# Finding the biaxial strain in the (100) plane at which CdSnO3 (Cm) reaches a set density

This search varies the biaxial strain in the (100) plane for CdSnO3 (Cm). The target density is 6.88 g/cm³, within 0.01 g/cm³. Each run is a calculation with MACE-MPA-0 in MACE 0.3.16. Calculations can be done at -1, 0, +1 and +2 % and at no other setting.

Run 1 is at 0 %. It gives 7.05 g/cm³. Result so far: too high. From physics, stretching a crystal usually lowers its density. The search therefore continues with +2 %, which gives 6.88 g/cm³. This is close enough. The search stops.